# Screening crystals that contain antimony for a given mean nearest-neighbour distance

Which of 13 crystals that contain antimony has a mean nearest-neighbour distance of 2.0013 Å, within 0.0200 Å? The mean nearest-neighbour distance is calculated with PBE in VASP 6.6.1, one candidate at a time.

Each candidate comes with a known mean atomic mass:

```
candidate,mean atomic mass (u)
GeSnSb4Te8 (Cm),121.4
AlGa3SbP3 (R3m),56.4
AlGaIn2Sb4 (P-42m),101.7
Si2GeSb4 (P2_1/m),88.0
AlIn5Sb4As2 (P3m1),103.2
AgAu4Sb (P-6m2),169.6
Ca2SbPO6 (Fm-3m),32.9
Al6InSb7 (R3m),80.6
ScAl2GaSb4 (Cm),82.0
CsSbSe2 (P2/c),103.2
NaLiNbSbS6 (R3),43.7
AlBSbAs (Pmm2),58.6
Al3GaIn2Sb6 (P3m1),92.6
```

Within crystals that contain antimony, mean atomic mass and mean nearest-neighbour distance mostly rise together in earlier results, with a higher mean atomic mass giving a larger mean nearest-neighbour distance. This guides which candidate comes next. The search starts with Al6InSb7, which gives 2.7054 Å. That is too high, so a crystal with a lower mean atomic mass comes next: Ca2SbPO6, with 32.9 u. It gives 1.9910 Å. This crystal is the one that was looked for, so the search ends here.